# Crystals that contain sodium: search for a crystal with the required transverse speed of sound

This record covers a search among 13 crystals that contain sodium for a transverse speed of sound of 1.678 km/s within 0.080 km/s. The transverse speed of sound of each candidate was calculated individually, using PBE in Quantum ESPRESSO 7.5. The mean atomic mass was known for each candidate in advance:

\begin{tabular}{lr}
\hline
candidate & mean atomic mass (u) \\
\hline
NaLiSi2Ge2N6 (Cm) & 26.3 \\
NaLaAsI (P4/mmm) & 90.9 \\
Na2NiF6 (Fm-3m) & 24.3 \\
Na4Br3F (Pm-3m) & 43.8 \\
Na2LiAlF6 (Fm-3m) & 19.4 \\
Na4HI3 (Pm-3m) & 59.2 \\
KNa3Te2 (P-4m2) & 60.5 \\
NaH (rock salt) & 12.0 \\
NaBeAs (half-Heusler) & 35.6 \\
Na4H3I (Pm-3m) & 27.7 \\
Na4BrCl3 (I4/mmm) & 34.8 \\
NaNbO3 (R3c) & 32.8 \\
NaScF4 (R-3m) & 24.0 \\
\hline
\end{tabular}

The choice was guided by earlier results for crystals that contain sodium, among which a higher mean atomic mass mostly went with a lower transverse speed of sound.

The first candidate was Na2NiF6, with a transverse speed of sound of 2.029 km/s. Since the value exceeded the target, NaNbO3 was chosen for its higher mean atomic mass of 32.8 u. The result was 3.135 km/s. The result for NaNbO3 moved away from the target, contrary to the rule of thumb, so the mean atomic mass was not all that counted. The search continued. With the result too high, the search moved to a higher mean atomic mass: KNa3Te2 (60.5 u), which gave 1.679 km/s. This crystal satisfied the criterion, and the search was closed.